# Search among crystals that contain indium for a given elastic constant C11

Among 9 crystals that contain indium, one with an elastic constant C11 of 276.4 GPa, within 9.0 GPa, was sought by calculating candidates in sequence with the unnamed plane-wave code and PBE. Earlier calculations provide the following values of the mean nearest-neighbour distance for the candidates.

```
candidate    structure  mean nearest-neighbour distance (Å)
AlInO3            R-3c                                 1.96
In2MoO6       P4_2/mnm                                 1.98
AlGa2In2Sb5        R3m                                 2.74
GaInCdSe4          I-4                                 2.52
In2AsP             R3m                                 2.61
GaInO3             R-3                                 2.01
Sc2Al3InN6        P3m1                                 1.98
InAgO2            R-3m                                 2.13
InCu2Sb          P-6m2                                 2.63
```

In earlier results for crystals that contain indium, those with a larger mean nearest-neighbour distance mostly had a lower elastic constant C11. I relied on this when choosing the next candidate.

1. A first calculation for In2AsP gave 94.9 GPa.
2. This is too low, so I turned to a crystal with a smaller mean nearest-neighbour distance: GaInO3, whose mean nearest-neighbour distance is 2.01 Å. It gave 295.8 GPa.
3. I estimated the required mean nearest-neighbour distance at about 2.07 Å with a straight line through the last two points. InAgO2, at 2.13 Å, was the closest match left and gave 156.0 GPa.

The search produced no crystal with the desired property. The closest value, 295.8 GPa, was obtained for GaInO3. According to the computed results and the selection rule, a suitable crystal should have a mean nearest-neighbour distance between 2.01 Å and 2.13 Å, but none of the candidates still untried has a mean nearest-neighbour distance in that range.